A target volume per atom among crystals of space group Cm

Here the task is to find, among 8 crystals of space group Cm, a crystal whose volume per atom is 21.23 Å³, with a tolerance of 0.50 Å³. Each candidate is calculated separately with PET-OMat-S+D3(BJ), running UPET.

I already know the mean atomic mass of all candidates. Here it is:

| candidate | mean atomic mass (u) |
|---|---|
| Sb6Te8Se | 122.02 |
| K2Na2H4Se3S | 33.10 |
| Bi4Te3S3 | 131.49 |
| In6Te3Se2S | 105.14 |
| Bi4TeSe2S3 | 121.76 |
| W2MoS6 | 72.89 |
| AlB7N8 | 13.42 |
| TaNb2Sb3 | 122.01 |

Earlier results tell me that, for crystals of space group Cm, the volume per atom mostly follows the mean atomic mass. This guides which candidate I try next. To begin, I calculate In6Te3Se2S and obtain a volume per atom of 31.77 Å³. That is too high, so I turn to a crystal with a lower mean atomic mass: K2Na2H4Se3S, at 33.10 u. It gives 21.39 Å³. This is near enough to 21.23 Å³, and I take this crystal as the one sought.